**The ionisation energy of films with (10-10) faces: a search for a given value**

Of 12 films with (10-10) faces, the aim was to identify one with an ionisation energy of 6.88 eV, to within 0.08 eV. The ionisation energy was obtained with HSE06@PBE in GPAW 26.7.0, candidate by candidate. Before these calculations, the structures had been relaxed using PBEsol.

The band gap of each candidate was already known from earlier calculations and is listed below.

```
candidate,crystal structure,film,band gap (eV)
InN(10-10),–,"12 Å, In at the surface",0.701
Al3GaIn2N6(10-10),–,"9 Å, In at the surface",2.094
CdSe(10-10),wurtzite,11.2 Å,1.935
Al6SbAs3P2(10-10),P31m,12.0 Å,2.200
CaLiP(10-10),P-62m,12.0 Å,1.571
BP(10-10),wurtzite,13.8 Å,1.209
SiGe(10-10),wurtzite,"6.8 Å, H-capped",1.712
GaAs(10-10),–,"10 Å, As at the surface",1.633
LiGaS2(10-10),P-3m1,12.2 Å,2.331
MgSe(10-10),wurtzite,14.6 Å,3.553
GaN(10-10),wurtzite,13.8 Å,2.876
LiAgCl2(10-10),R-3m,4.3 Å,2.966
```

Earlier results for films with (10-10) faces showed that those with a larger band gap mostly had a higher ionisation energy, and this guided the choice of candidates. The search began with GaAs(10-10), which gave 5.28 eV. This was too low, so a crystal with a larger band gap was tried next: GaN(10-10), with a band gap of 2.876 eV. It gave 6.55 eV. The last two results, joined by a straight line, pointed to a band gap of about 3.199 eV. The nearest remaining candidate, LiAgCl2(10-10) with 2.966 eV, gave 6.34 eV. For LiAgCl2(10-10) the result went the wrong way, which showed that the band gap alone did not determine the outcome. The search was nevertheless continued. As the result lay below the target, MgSe(10-10) was taken next for its larger band gap of 3.553 eV, and it gave 6.87 eV. This crystal therefore matched the target of 6.88 eV, and the search was complete after four runs.